The task: find one of 10 crystals of three elements whose formation energy is −2.61 eV/atom, within 0.09 eV/atom. We calculate candidates one by one with MACE-MPA-0+D3(BJ) in MACE. For each candidate, earlier calculations provide the mean nearest-neighbour distance. We list these values below.

```
candidate,structure,mean nearest-neighbour distance (Å)
YNbO4,P-4m2,2.1446
AlInP2,F-43m,2.4191
Zn2PI,P3m1,2.4094
Mg4ZnO5,I4/mmm,2.1025
ZrHf2S6,P-3m1,2.5445
Zr5SiN8,R-3m,2.0329
Zn5CdS6,P3m1,2.3425
ZnCdTe2,P6_3mc,2.7025
ZrGeO4,P2_1/c,1.9366
NbNO,C2/m,1.9486
```

Earlier results for crystals of three elements show that those with a larger mean nearest-neighbour distance mostly have a higher formation energy. We use this to guide the choice.

1. Candidate one is NbNO. The calculation gives −1.72 eV/atom.
2. Above the target. Next comes ZrGeO4, with a smaller mean nearest-neighbour distance of 1.9366 Å. It gives −2.64 eV/atom.

This crystal fits the target of −2.61 eV/atom. We end the search here.